Calculations with MEAM in LAMMPS 22 Jul 2025 were used to find the pressure at which the lattice parameter a of Ir (fcc) came to 3.8161 Å, to within 0.0010 Å. Runs were available for 0, 2.5, 5 and 7.5 GPa, and only for these.

The first run, at 0 GPa, gave 3.8400 Å. 2.5 GPa was run next and gave 3.8315 Å. It lay on the side indicated by physics, since pressure usually shortens the lattice parameters and the value so far had been too high. The straight line through the last two points crossed the target at about 7.0 GPa. At 7.5 GPa, the nearest setting, the result was 3.8155 Å. With this the target of 3.8161 Å was met within the tolerance, and the search stopped.

The runs described above are listed below in the order in which they were carried out.

```
pressure (GPa)   a (Å)
0               3.8400
2.5             3.8315
7.5             3.8155
```